For AlBP2 (C2/m), the task is to find the strain along [010] under uniaxial stress at which the mean nearest-neighbour distance equals 2.0346 Å to within 0.0007 Å. The runs below are rev-vdW-DF2 calculations done in VASP 6.6.1. You may choose only among -1, 0, +1 and +2 %, since no other settings can be run.

The first run, at 0 %, gives 2.0360 Å.

To correct a value that is too high, we use the fact that stretching a crystal usually moves its atoms apart. This leads to -1 %, and the run gives 2.0325 Å. Here the search stops without success. The results for the neighbouring settings -1 % and 0 % fall on opposite sides of 2.0346 Å, and both miss the tolerance. The closer one is 0 %, at 2.0360 Å. A straight-line estimate between them gives about -0.4 %.